## Matching a wanted ionisation energy with one of the films with (100) faces that contain sulfur

The task: among 9 films with (100) faces that contain sulfur, find one with an ionisation energy of 5.276 eV, within 0.050 eV. Each candidate takes an HSE06@PBE calculation in GPAW 26.7.0, run one after another. The structures themselves were relaxed with r2SCAN, not with the method used for the values. From earlier calculations we already know the band gap for each candidate:

```
candidate	crystal structure	film	band gap (eV)
ZnCd2SeS2(100)	I-4m2	4.1 Å	2.87
Li2SO4(100)	P2_1/c	8.1 Å	7.57
CdBiS2Br(100)	C2/m	6.6 Å	1.78
Mg2SeS(100)	Pmmn	7.5 Å	2.53
Cd3Se2S(100)	I-4m2	4.3 Å	2.73
BaZrS3(100)	Pnma	10.6 Å	2.13
RbKS3(100)	Cmc2_1	14.7 Å	2.41
Pb2SeS(100)	P4/nmm	8.6 Å	1.70
Zn4TeSe2S(100)	I-42m	11.4 Å	1.39
```

Earlier results for films with (100) faces that contain sulfur show that those with a larger band gap mostly have a higher ionisation energy. We use this to guide the choice. Candidate one is Zn4TeSe2S(100), and its ionisation energy is 5.094 eV. Since the value is too low, the next candidate has a larger band gap: Pb2SeS(100) with 1.70 eV, giving 4.936 eV. The result for Pb2SeS(100) moved away from the target, against the rule of thumb, so band gap is not all that counts. We continue the search. Since the value is too low, the next candidate has a larger band gap: RbKS3(100) with 2.41 eV, giving 5.282 eV. This is the crystal we were looking for.